## Which of the crystals of space group R3m has the band gap we want

Among 10 crystals of space group R3m, I searched for one with a band gap of 2.579 eV, within 0.100 eV. The calculations used HSE03 in VASP 6.6.1, one candidate per run. I took structures that had already been relaxed with PBE.

This table lists the known mean atomic mass of every candidate.

\begin{tabular}{lr}
\hline
candidate & mean atomic mass (u) \\
\hline
AlIn3N4 & 53.43 \\
Al3In2Bi5 & 135.55 \\
LiCuHBr & 37.85 \\
GaFeAs2O6 & 37.14 \\
Si2GeN4 & 26.40 \\
Al2AsP & 39.96 \\
ZnPbTe2 & 131.94 \\
Hg2TeSe & 151.94 \\
BaCeO2F2 & 57.91 \\
Ga3AlAs4 & 66.98 \\
\hline
\end{tabular}

The choice was guided by earlier results for crystals of space group R3m. In those, a higher mean atomic mass mostly came with a smaller band gap.

1. The first candidate is Hg2TeSe. Its band gap comes out as 0.000 eV.
2. Too low, so I picked Ga3AlAs4, whose mean atomic mass is lower at 66.98 u. Its result is 1.109 eV.
3. That is too low. So the next candidate has a lower mean atomic mass: Si2GeN4, at 26.40 u. It gives 3.574 eV.
4. From the last two runs, a linear estimate gives a mean atomic mass of roughly 42.78 u. Al2AsP has 39.96 u, the nearest of those left. The result is 1.859 eV.
5. A straight line through the last two points suggests a mean atomic mass of about 34.27 u. So I took GaFeAs2O6, at 37.14 u, the closest remaining match. That gives 2.623 eV.

So this is the crystal that meets 2.579 eV.